## Screening of crystals of space group Cmm2 for volume per atom

Which of 13 crystals of space group Cmm2 has a volume per atom of 12.89 Å³, within 0.20 Å³? The volume per atom is calculated for one candidate at a time with LDA in Quantum ESPRESSO.

Each candidate's mean atomic mass, known in advance, is given below.

| candidate | mean atomic mass (u) |
|---|---|
| CaTaCo5Ni5 | 67.43 |
| Nb4CN3 | 53.21 |
| TaNbMo2O8 | 49.48 |
| NbIrRu2O8 | 51.27 |
| Al7CoCu4Ir4 | 79.43 |
| CaHfCo5Ni5 | 67.22 |
| TaNbWMo3 | 124.26 |
| CaZrCo5Ni5 | 59.95 |
| Ta2NbMoO8 | 56.56 |
| Y3In5N8 | 59.55 |
| TiTaWMo | 127.15 |
| TiTaNbMo3 | 101.60 |
| NbMo | 94.43 |

Among crystals of space group Cmm2, a higher mean atomic mass has mostly gone with a larger volume per atom in earlier results. The choice of candidates follows this rule. Starting with CaHfCo5Ni5, the result is 12.21 Å³. Since the value is too low, Al7CoCu4Ir4 follows, with its higher mean atomic mass of 79.43 u. The result is 12.77 Å³. The search ends here, as this crystal fulfils the requirement.